We now ask which of 12 crystals of space group Cmmm that contain platinum has a volume per atom of 17.189 Å³, within 0.300 Å³, calculating the volume per atom for one candidate at a time with PBEsol in the unnamed plane-wave code.

We already know the mean atomic mass of all the candidates, and it is given in the following table.

```
candidate     mean atomic mass (u)
Al3Pt5                       132.0
Y2AlGaPt8                    152.9
Ni3Pt                         92.8
Pt7Ir                        194.7
Cs2PtI2Cl2                   112.2
Fe4Co3Pt                      74.4
Pd2Pt3Si3Ge2                 102.8
LaPd2Pt3                     156.2
Ni3PtSi8                      49.7
FeNi6Pt                       75.4
Al3PtRu2                      79.7
CuPt3                        162.2
```

Earlier results for crystals of space group Cmmm that contain platinum show that those with a higher mean atomic mass mostly have a larger volume per atom, and this guides our choice among the candidates.

The first candidate is Al3Pt5, and the calculation gives a volume per atom of 14.418 Å³. To raise the result, a candidate with a higher mean atomic mass is selected: Y2AlGaPt8 (152.9 u), giving 17.302 Å³. This crystal thus meets the target of 17.189 Å³ within the tolerance, and the search is complete after two runs.